Selecting among single layers by electron affinity

Goal: an electron affinity of 6.17 eV, within 0.08 eV, among 15 single layers. Candidates are run singly with r2SCAN+D3(BJ) in the unnamed code.

For each candidate, the band gap is available from earlier calculations. The values are as follows.

```
candidate   band gap (eV)
WS2                 1.968
Ge3As2P             1.898
Ga2SnI6             2.613
ZrHf2Se4S2          1.083
ZrHfTeS3            0.168
Ga4SeS5             2.474
HfSnSeS3            0.357
ZrHf2TiS8           0.962
GeBiTe3             1.364
Al2Si4O11           5.166
SiS                 0.497
InTe                1.953
ZrHfS4              1.539
GeSnS4              1.727
IrBr3               2.142
```

In earlier results for single layers, the band gap and the electron affinity mostly move in opposite directions. A candidate with a larger band gap is therefore expected to have a smaller electron affinity.

The first candidate is GeBiTe3, with an electron affinity of 4.09 eV. The value is too low. HfSnSeS3, whose band gap is smaller at 0.357 eV, gives 6.19 eV. That meets the target within the tolerance. This crystal is the one sought, and the search ends here.